**Identifying one of the crystals that contain niobium with a specified degree of spin polarisation near the Fermi level**

The task is to find which of 10 crystals that contain niobium has a degree of spin polarisation near the Fermi level of 26.15 %, within 3.00 %. The degree of spin polarisation near the Fermi level is calculated for one candidate at a time with PBEsol in Quantum ESPRESSO. Prior to these calculations, all structures had been relaxed using PBE.

The following table gives the known mean atomic mass of each candidate.

| candidate | structure | mean atomic mass (u) |
|---|---|---|
| NbCrCN | R3m | 43 |
| Li2NbOsO6 | R3 | 39 |
| Ca2NbFeO6 | P4/mmm | 32 |
| ZrTiNbO6 | P3m1 | 36 |
| TiNbO4 | P-4m2 | 34 |
| Ba2NbFeO6 | Amm2 | 52 |
| Nb2CrN3 | I4/mmm | 47 |
| TaNbCo4 | F-43m | 85 |
| NbRuO4 | Cmmm | 43 |
| NbVO4 | Cmmm | 35 |

Previous results for crystals that contain niobium point to an opposing tendency, namely that a higher mean atomic mass mostly accompanies a lower degree of spin polarisation near the Fermi level. This informs the choice. First, ZrTiNbO6 was calculated, giving 97.87 %. The result exceeds the target. The next candidate is therefore TaNbCo4, whose mean atomic mass is higher at 85 u. Its result was 13.68 %. The result falls short of the target. The next candidate is therefore Nb2CrN3, whose mean atomic mass is lower at 47 u. Its result was 24.38 %. The result matches the target of 26.15 %, so this is the crystal that was looked for. The search took three runs.